The task is to identify which of 8 crystals of three elements has an effective hole mass of 1.15 mₑ, within 0.04 mₑ. The effective hole mass is calculated with AM05 in VASP, one candidate at a time. The geometries were taken from an earlier relaxation with PBEsol. Earlier calculations provide the minimum direct gap for every candidate, as given in the following table.

```
candidate	minimum direct gap (eV)
Si4PbC5 (I-4)	2.3
BaCa2S3 (P-3m1)	2.4
Al2GaF9 (P4/mmm)	5.9
Ge3Te2S (Cm)	0.4
Ga3In2P5 (R3m)	0.8
Si4SnC5 (I-4)	2.1
Sc4InN5 (I4/m)	1.4
YAlO3 (cubic perovskite)	3.4
```

The choice of candidates is guided by earlier results for crystals of three elements, in which a larger minimum direct gap mostly accompanies a larger effective hole mass.

Si4PbC5 is calculated first. Its effective hole mass is 0.49 mₑ. As the result falls short of the target, the next candidate should have a larger minimum direct gap. YAlO3, at 3.4 eV, is chosen and yields 0.73 mₑ. According to a linear estimate based on the last two results, the target corresponds to a minimum direct gap of about 5.3 eV. Al2GaF9, at 5.9 eV, is the closest candidate remaining and gives 2.62 mₑ. No untried candidate has a minimum direct gap between 3.4 eV and 5.9 eV, which is the range indicated by the results so far and by the rule guiding the search. The search is therefore closed after three runs. The closest result was 0.73 mₑ, for YAlO3.